For SiGe2SnO8 (Pm) we search for the biaxial strain in the (001) plane that gives a minimum direct gap of 1.779 eV within 0.010 eV. Each run is a PBEsol calculation in GPAW 26.7.0. Only -1, -0.5, 0, +0.5 and +1 % are available as settings for a run.

At +1 % the result is 1.580 eV. With the first run at an end of the range and its value too low, there is just one side left to search. Next in line is 0 %, giving 1.708 eV. From the last two runs, a straight line predicts the target at roughly −0.55 %. The nearest setting on offer is −0.5 %. It yields 1.782 eV. This is close enough to the target of 1.779 eV, and the search stops after three runs.